Screening of crystals that contain oxygen for a given elastic constant C11

This report covers a search among 17 crystals that contain oxygen for an elastic constant C11 of 207.76 GPa within 10.00 GPa. Each candidate is calculated separately with SevenNet-l3i5 in SevenNet.

For each candidate, the formation energy from earlier calculations is as follows.

```
candidate   structure  formation energy (eV/atom)
Mg3SO2          P-3m1                       -2.05
LiRePb2O6       Fm-3m                       -1.46
LuGa2InO6       P-3m1                       -2.25
ScAlO3            R32                       -3.19
InCu3O2          R-3m                       -0.48
Eu3In2O5F2     I4/mmm                       -2.44
ZrZn2GeO6          R3                       -2.00
HfSnPb2O6         R3m                       -1.98
CuBi2O6      P4_2/mnm                       -0.70
NbSnPb2O6      P4/mmm                       -1.64
Ca2NbAlO6       Fm-3m                       -2.90
K3Ta2NbO9       P-3m1                       -2.59
CaTaNO2        P4/mmm                       -2.28
BaSrTiSnO6        I-4                       -2.65
Sr6SiGeO2      P4/mmm                       -1.36
TiAlO3            R3c                       -2.86
Ca3SnO          Pm-3m                       -1.63
```

The choice of candidates follows a trend seen earlier for crystals that contain oxygen. Where the formation energy is higher, the elastic constant C11 is mostly lower.

ScAlO3 is calculated first and gives 352.57 GPa.

The value exceeds the target. Next is LuGa2InO6, which has a higher formation energy (-2.25 eV/atom). Result: 250.08 GPa.

Fitting a straight line to the last two results gives a formation energy near -1.86 eV/atom. HfSnPb2O6, with -1.98 eV/atom, is closest among those left and returns 221.96 GPa.

The result is too high. NbSnPb2O6, with a higher formation energy (-1.64 eV/atom), follows and gives 211.61 GPa.

This is the crystal that was looked for, and the search ends.